Required biaxial strain in the (001) plane for a target band gap in YAl3O6 (C2/m)

Task: find the biaxial strain in the (001) plane at which the band gap of YAl3O6 (C2/m) reaches 4.206 eV, within 0.020 eV. Calculations use PBE in GPAW 26.7.0. The run grid is fixed at -1.5, 0, +0.75 and +1.5 %. Points between these settings cannot be run.

The first run is at 0 %. It gives 4.446 eV. Above target. We try -1.5 % to learn which way to move. It gives 4.658 eV. The last two points, joined by a straight line, hit the target near +1.70 %. Next run: +1.5 %. Result: 4.205 eV. This falls within the tolerance, and the search is done.